We sought, among 11 films that contain oxygen, a crystal with an ionisation energy of 6.406 eV, within 0.100 eV. The ionisation energy was calculated for one candidate at a time with PBE in Quantum ESPRESSO. Earlier calculations provide the mean nearest-neighbour distance for every candidate. These values are collected in the following table.

```
candidate       crystal structure                    film  mean nearest-neighbour distance (Å)
Ba2CaOsO6(110)              Fm-3m                   6.0 Å                                 2.12
NbSi2BiO8(100)              I-4m2                   3.4 Å                                 1.72
MgZn4CdO6(010)                 Cm                  10.0 Å                                 1.97
GaInO3(0001)                  R-3                  19.1 Å                                 2.01
GaBiO3(001)                  C2/m                  13.8 Å                                 2.05
Mg2ZnO3(001)                 Immm                  18.1 Å                                 2.09
LiGeBO4(100)                  I-4                   4.6 Å                                 1.54
SrCO3(001)                   Pnma                  17.0 Å                                 1.55
ScInO3(11-20)                 R3c                   5.5 Å                                 2.04
YNbO4(010)                   Imm2                  13.2 Å                                 1.94
Si4SO7(110)                     –  12 Å, S at the surface                                 1.65
```

Earlier results for films that contain oxygen show that those with a larger mean nearest-neighbour distance mostly have a lower ionisation energy, and this trend was used to guide the choice of candidates. The first calculation, for NbSi2BiO8(100), yields an ionisation energy of 6.582 eV. As the result exceeds the target, we turned to YNbO4(010), whose mean nearest-neighbour distance is larger (1.94 Å). The calculated value is 6.613 eV. That YNbO4(010) lies further from the target than expected shows that the mean nearest-neighbour distance is not all that matters. Since the result is too high, a candidate with a larger mean nearest-neighbour distance was selected, namely MgZn4CdO6(010) (1.97 Å), which gives 6.348 eV. This crystal meets the requirement, and no further candidates were examined.